# Searching among point defects in crystals that contain cadmium for a target change in volume per atom

Task: among 12 point defects in crystals that contain cadmium, find one with a change in volume per atom of −2.1 % to within 0.2 %. Candidates are calculated one after another with PET-OMat-S+D3(BJ) in UPET.

Each candidate's distance to the site's neighbours is known from previous calculations and listed below.

```json
[
  {"candidate": "MgCd4Te4Se", "crystal structure": "Cm", "defect": "12.5% Sb", "mean distance to neighbours (Å)": 2.75},
  {"candidate": "Zn5CdSe3S3", "crystal structure": "P3m1", "defect": "Sb-doped, cell of 36 atoms", "mean distance to neighbours (Å)": 2.55},
  {"candidate": "ZnCdSn2O6", "crystal structure": "R3", "defect": "Al-doped, cell of 40 atoms", "mean distance to neighbours (Å)": 1.96},
  {"candidate": "Zn2CdTe3", "crystal structure": "P3m1", "defect": "8.33% As", "mean distance to neighbours (Å)": 2.46},
  {"candidate": "MgCdI2Br2", "crystal structure": "Pmm2", "defect": "Te-doped, cell of 24 atoms", "mean distance to neighbours (Å)": 2.75},
  {"candidate": "ZnCdTeSe", "crystal structure": "R3m", "defect": "Bi-doped, cell of 28 atoms", "mean distance to neighbours (Å)": 2.92},
  {"candidate": "Zn4Cd4Te7Se", "crystal structure": "Pm", "defect": "12.5% Al", "mean distance to neighbours (Å)": 2.66},
  {"candidate": "Cd2Hg3Te5", "crystal structure": "R3m", "defect": "16.7% Al", "mean distance to neighbours (Å)": 2.73},
  {"candidate": "Al2CdTe4", "crystal structure": "I-4", "defect": "Sn-doped, cell of 35 atoms", "mean distance to neighbours (Å)": 2.84},
  {"candidate": "Zn3CdS4", "crystal structure": "P3m1", "defect": "As-doped, cell of 32 atoms", "mean distance to neighbours (Å)": 2.49},
  {"candidate": "InCdAgSe3", "crystal structure": "Cm", "defect": "Au-doped, cell of 36 atoms", "mean distance to neighbours (Å)": 2.62},
  {"candidate": "CdHgBr4", "crystal structure": "P-4m2", "defect": "Se-doped, +0.75% biaxial strain in the (001) plane, cell of 24 atoms", "mean distance to neighbours (Å)": 2.55}
]
```

In earlier results for point defects in crystals that contain cadmium, those with a larger distance to the site's neighbours mostly showed a larger change in volume per atom. So we lean on the distance to the site's neighbours when choosing. First candidate: As-doped Zn3CdS4, with a change in volume per atom of 0.7 %. Since the value exceeds the target, the next candidate is Al-doped ZnCdSn2O6, whose distance to the site's neighbours is smaller at 1.96 Å. Its result is −1.9 %. That matches −2.1 % within the tolerance, so this is our crystal.